PET-OMat-S calculations in UPET are used to find the pressure that gives Si5GeN8 (R-3m) a lattice parameter a of 5.5471 Å. A result within 0.0020 Å counts as a match. The choice of setting is limited to 0, 1.5, 3 and 6 GPa.

The first run, at 0 GPa, gives 5.5585 Å.

So far the result is too high. Since pressure usually shortens the lattice parameters, the search moves to 1.5 GPa. The value there is 5.5483 Å.

The result meets the target within the tolerance. No further runs are needed.